Target: band gap of 2.227 eV, tolerance 0.100 eV. Candidates: 11 crystals that contain cadmium. Method: PBE+D3(BJ). Program: Quantum ESPRESSO. Calculations are made one candidate at a time.

Table: formation energy of each candidate, taken from earlier calculations.

| candidate | structure | formation energy (eV/atom) |
|---|---|---|
| ZnCd2I6 | P-3m1 | -0.82 |
| CdHg3I2Br6 | Pmm2 | -0.70 |
| Cd6SeS5 | P3m1 | -0.65 |
| CdHgSeS | R3m | -0.39 |
| CdI2 | R3m | -0.88 |
| Cd2TeSe | P-4m2 | -0.43 |
| In2CdSiO6 | P-6m2 | -1.55 |
| CdGeBr6 | R3 | -0.83 |
| CdBr2 | R-3m | -1.08 |
| CdCl2 | P-3m1 | -1.20 |
| CdAu | NiAs type | -0.09 |

Selection rule, valid for crystals that contain cadmium: a higher formation energy mostly indicates a smaller band gap, according to earlier results.

The search begins with CdCl2, which gives 3.471 eV. Above target. Selecting a higher formation energy: CdGeBr6, formation energy -0.83 eV/atom, result 1.274 eV. Joining the last two results by a straight line gives a formation energy of about -0.99 eV/atom for the target. The closest candidate left is CdBr2, at -1.08 eV/atom, which yields 2.749 eV. From a linear estimate, the target corresponds to a formation energy near -0.99 eV/atom. CdI2, with -0.88 eV/atom, is the nearest remaining choice and gives 2.230 eV. This crystal meets the criterion, which concludes the search.